For HfMoO5 (Pmn2_1), the pressure is sought at which the volume per atom comes to 14.386 Å³, with a tolerance of 0.030 Å³. Each run uses PBE as implemented in SIESTA 5.4.2. The available runs are restricted to the settings 0, 2, 4 and 6 GPa.

The search starts at 4 GPa, where the result is 14.202 Å³.

As the current value is too low and pressure lowers the volume per atom, the search moves to 2 GPa. The result there is 14.382 Å³. This lies within the tolerance, and the search is complete after two runs.